# Search for a target elastic constant C44 among crystals of two elements

The question is which of 8 crystals of two elements has an elastic constant C44 of 27.4 GPa, within 6.0 GPa. The elastic constant C44 is calculated with revPBE in SIESTA 5.4.2, one candidate at a time.

The candidates and their volume per atom, as known from earlier calculations, are set out below.

```
candidate,structure,volume per atom (Å³)
LaBi,rock salt,37.819
FeMo,CsCl type,13.976
Li3Hg,Fm-3m,16.946
HgS,rock salt,21.450
InPt3,Cu3Au type,16.957
Na2O,Pn-3m,22.141
SiC,zinc blende,10.697
NbRh3,Cu3Au type,14.953
```

Among crystals of two elements, a larger volume per atom has in earlier results mostly gone with a lower elastic constant C44, which served as a guide in choosing the next candidate.

For LaBi, the first crystal calculated, the elastic constant C44 is 16.7 GPa.

The value being too low, the search turns to Na2O, which has a smaller volume per atom (22.141 Å³). Its calculated value is 14.2 GPa.

Against the general tendency, Na2O lies further from the target, indicating that other factors besides the volume per atom play a part. Since the value falls short of the target, the next candidate is InPt3, whose volume per atom is smaller at 16.957 Å³. Its result is 82.7 GPa.

A linear estimate from the two latest results places the target near a volume per atom of 21.142 Å³. The nearest remaining crystal is HgS (21.450 Å³), which yields 21.4 GPa.

Its result meets the target of 27.4 GPa within the tolerance, which identifies it as the crystal sought.